Finding the pressure that gives Na2Se (antifluorite) a chosen band gap

Let's find the pressure at which the band gap of Na2Se (antifluorite) hits 4.392 eV, within 0.010 eV. We use VASP with mBJ for each run. The crystal structures were relaxed beforehand with PBEsol, and these calculations start from those structures. Keep in mind that runs are possible only at 0, 0.5, 1 and 2 GPa, and at no other setting.

The first run is at 0 GPa, and it gives 4.329 eV. Starting at the edge of the available settings gave a value below what we want. Nothing lies past that edge, so the search can only continue inward, with 1 GPa. That run gives 4.455 eV. A straight line through the last two runs reaches the target at about 0.50 GPa. The nearest setting we can use is 0.5 GPa, and it gives 4.396 eV. This result is close enough to the target of 4.392 eV, which ends the search.